At what strain along [001] under uniaxial stress is the minimum direct gap of Ga2B3P5 (Imm2) 0.806 eV, to within 0.010 eV? We find out with PBEsol calculations in GPAW. Runs are possible only at -2.4, -1.2, 0, +1.2 and +2.4 %.

The first run, at 0 %, gives 0.705 eV. The result falls short of the target. With one run the direction is unknown, so the next run uses −2.4 %, which gives 0.608 eV. The linear estimate from the last two runs is about +2.5 %. We run at +2.4 %, the closest available setting, and get 0.805 eV. With this result inside the tolerance, the search ends. It takes three runs in all.